The aim was to identify the share of Cl replaced by Br at which CrCl3 (single layer) has a formation energy of -1.0656 eV/atom, within 0.0090 eV/atom. To this end, PW91 calculations were carried out with SIESTA. No runs are possible at settings other than 0, 16.7, 66.7, 83.3 and 100 %.

At 100 %, a value of -0.9978 eV/atom was obtained. The first run sat at the edge of the available settings and exceeded the target. The search therefore moved inward to 83.3 %, where the result was -1.0418 eV/atom.

A linear estimate from the previous two runs suggests 74 %. Accordingly, 66.7 % was chosen as the nearest available setting, yielding -1.0869 eV/atom. The target of -1.0656 eV/atom falls between the results obtained with 66.7 % and 83.3 %, which are neighbouring settings, yet neither result lies within the tolerance. The nearer value, -1.0869 eV/atom, corresponds to 66.7 %. An estimate of approximately 75 % is obtained by linear interpolation.